# Locating a chosen volume per atom among crystals that contain iron

This section searches 10 crystals that contain iron for a crystal with a volume per atom of 36.46 Å³, to within 0.30 Å³. Each candidate in turn is calculated in VASP with PBE. Each candidate's mean atomic mass is known beforehand and appears in the table below.

```
candidate    structure  mean atomic mass (u)
FeAg2O2           R-3m                 60.72
Nd2FeCo3Si4      P-4m2                 63.35
FeCo5            P-3m1                 58.42
Nb3V3Fe2           R3m                 67.90
NdAl3GaFe         Pmma                 58.46
FePbO2          P4/mmm                 73.76
YScFe2O6         P-3m1                 34.15
Fe4AuPC2        I4/mcm                 59.42
Fe2CuSb          I-42m                 74.25
RbFeTe2           C2/c                 99.13
```

In the search that follows, one guide is the trend seen earlier for crystals that contain iron: where the mean atomic mass is higher, the volume per atom is mostly larger as well. The first candidate is FeCo5, whose volume per atom comes out at 11.02 Å³. Being too low, the value points to a higher mean atomic mass. Accordingly, Fe2CuSb (74.25 u) is calculated next, giving 15.12 Å³. Below the target as it is, this result calls for a crystal with a higher mean atomic mass. The choice falls on RbFeTe2, with 99.13 u, which gives 36.27 Å³. Since this falls within the tolerance, the search is complete and this crystal is the answer.